At which pressure does the band gap of AlB7N8 (P-6m2) come to 2.545 eV, within 0.020 eV? Calculations with r2SCAN+D3(BJ) in GPAW 26.7.0 answer the question. The data set contains runs at 0, 1, 2 and 3 GPa only.

The first run, at 0 GPa, gives 2.941 eV. A value that is too high at the outermost setting leaves only one direction open. The search therefore tries 1 GPa next and obtains 2.784 eV. We keep the direction and extend the step to 3 GPa, which returns 2.538 eV. This lies within the tolerance, so the search stops.

The table below gives each run in the sequence in which it took place.

```
pressure (GPa)  band gap (eV)
0                       2.941
1                       2.784
3                       2.538
```